The task: find the pressure that gives V2FeAu (P4/mmm) a Fermi velocity of 2.581 ×10⁵ m/s, within 0.009 ×10⁵ m/s. We calculate with PBEsol in VASP. We restrict the search to the settings we can compute, which are 0, 4, 8, 12 and 16 GPa.

The search starts at 0 GPa, with a result of 2.447 ×10⁵ m/s.

With the first run placed at the extreme end of the range and its result too low, the search could only move in one direction. 4 GPa was therefore tried next, giving 2.491 ×10⁵ m/s.

Fit a straight line to the last two points. It predicts the target at about 12.2 GPa. At 12 GPa, the nearest setting, we obtain 2.577 ×10⁵ m/s.

We are within the tolerance now, and the search stops after three runs.